Goal: a surface energy of 1.444 J/m² for Mg2C (antifluorite), within 0.001 J/m², set by thickness of a film with (110) faces. All runs are PBEsol calculations in the unnamed plane-wave code. The available settings are limited to 3.8, 7.7, 11.5 and 15.3 Å. No other values can be run.

A first calculation at 7.7 Å yields 1.424 J/m². Below target, direction unknown. Next run at 11.5 Å: 1.444 J/m². The result lies within the tolerance, and no further runs are needed.